This search looks for the biaxial strain in the (100) plane that brings the minimum direct gap of SiO2 (C222_1) to 6.364 eV, with a tolerance of 0.010 eV, using PBEsol calculations run in GPAW 26.7.0. Before these calculations, all structures were relaxed with r2SCAN. The available settings for this search are -4.5, -3, -1.5 and 0 %, so the answer has to be taken from these alone.

At -4.5 %, the starting point, the result is 6.149 eV. Since the value from the first run is too low and that run already used the end of the range, every remaining candidate lies on one side. The next candidate, -3 %, gives 6.230 eV.

Based on a linear estimate through the last two runs, the target should lie at about -0.5 %. At 0 %, the nearest available setting, the result is 6.370 eV. This lies within the tolerance, which completes the search.